The biaxial strain in the (0001) plane is sought at which the density of Al3GaS6 (R3) comes to 3.125 g/cm³, to within 0.005 g/cm³. Runs use PBE with Quantum ESPRESSO 7.5. The answer is limited to the computed settings, which are -0.8, 0, +0.8 and +1.6 %.

The search begins at 0 % with a result of 3.194 g/cm³. The value so far is too high. Since stretching a crystal usually lowers its density, the next run uses +0.8 %, which gives 3.157 g/cm³. A linear estimate through the last two points gives about +1.49 %, so the next run is at +1.6 %. It yields 3.122 g/cm³. This satisfies the tolerance. No more settings are tried.